## Tuning the in-plane stress of KCd4P3 (R-3m) by biaxial strain in the (0001) plane

The in-plane stress of KCd4P3 (R-3m) is to be brought to −4.4 GPa, within 0.4 GPa, by choosing the biaxial strain in the (0001) plane. The calculations use the unnamed code with PBEsol. Calculations can be done at -3, -1.5, +1.5 and +3 % and at no other setting.

Starting at +1.5 %, the result is 1.5 GPa.

It is known that more stretching needs more tensile stress. With the current value too high, the search continues at −3 %, which yields −4.1 GPa.

This agrees with −4.4 GPa to within the tolerance, and the search is complete.